For WO3 (ReO3 type), the biaxial strain in the (110) plane giving a mean nearest-neighbour distance of 1.9254 Å within 0.0010 Å is located with PBE calculations in SIESTA 5.4.2. Runs are restricted to -0.75, 0, +0.75 and +1.5 %, and no other settings can be used.

The first run, at +0.75 %, gives 1.9227 Å.

It is known that stretching a crystal usually moves its atoms apart. With the current value too low, +1.5 % was therefore chosen next, and 1.9277 Å was obtained. The search ends without a match. The results for +0.75 % and +1.5 %, which are adjacent settings, bracket 1.9254 Å, yet both fall outside the tolerance. +1.5 % comes closest, at 1.9277 Å. Linear interpolation places the target at roughly +1.15 %.